Which of 13 films with (110) faces reaches an electron affinity of 3.64 eV, within 0.10 eV? We compute candidates one by one using PBEsol in GPAW 26.7.0.

For each candidate, the band gap is already known from earlier calculations. The table collects these values.

| candidate | crystal structure | film | band gap (eV) |
|---|---|---|---|
| CdS(110) | zinc blende | 10.3 Å | 1.531 |
| InAlSb2(110) | I-42d | 4.5 Å | 1.217 |
| LiZn2AgP2(110) | – | 8 Å, Ag at the surface | 0.387 |
| CdGeP2(110) | I-42d | 4.0 Å | 1.234 |
| NaC(110) | I4_1/acd | 9.5 Å | 3.256 |
| MgZnSe2(110) | I-42d | 4.1 Å | 2.735 |
| SrO(110) | rock salt | 7.2 Å | 1.944 |
| ZnCu2GeSe2S2(110) | Pmn2_1 | 10.0 Å | 0.996 |
| ZrNF(110) | half-Heusler | 9.1 Å | 2.868 |
| Ge(110) | diamond | 10.1 Å, H-capped | 0.666 |
| Y2ScInN4(110) | P4mm | 4.7 Å | 0.877 |
| SiGe(110) | zinc blende | 3.9 Å, H-capped | 2.086 |
| Cs5I2Cl3(110) | – | 14 Å, I at the surface | 3.306 |

The choice follows a trend from earlier results: in films with (110) faces, the band gap and electron affinity mostly move in opposite directions, so a larger band gap points to a smaller electron affinity.

1. Starting candidate LiZn2AgP2(110). Result: 4.07 eV.
2. Too high. We pick Ge(110) with a larger band gap of 0.666 eV and obtain 3.68 eV.

This is the crystal we want, and the search ends.